The aim is to find the biaxial strain in the (0001) plane at which BaO (NiAs type) has an in-plane stress of 1.5 GPa, within 0.2 GPa. Each run is a PBE calculation in Quantum ESPRESSO. Runs can only be done at -1, -0.5, +0.5 and +1 %.

The first setting is +0.5 %, and it gives 0.8 GPa.
So far the result is too low. It is known that more stretching needs more tensile stress. This points to +1 % as the next setting, which gives 1.5 GPa.
That meets the target within the tolerance, so the search finishes with two runs.